We want to know at which biaxial strain in the (001) plane the in-plane stress of WSiGe (Cmmm) comes to 5.4 GPa, allowing a deviation of 1.0 GPa. Calculations with PBE in VASP 6.6.1 give the answer. The runs can only be made at the following settings: -2.4, -1.2, +1.2 and +2.4 %.

The search begins with a run at +2.4 %, which gives 10.1 GPa. To correct a value that is too high, we use the fact that more stretching needs more tensile stress. This leads to −1.2 %, and the run gives −6.3 GPa. From the last two runs, a linear estimate gives about +1.4 %. The run at +1.2 %, the nearest setting available, yields 5.5 GPa. That is close enough to 5.4 GPa, and no further runs are needed.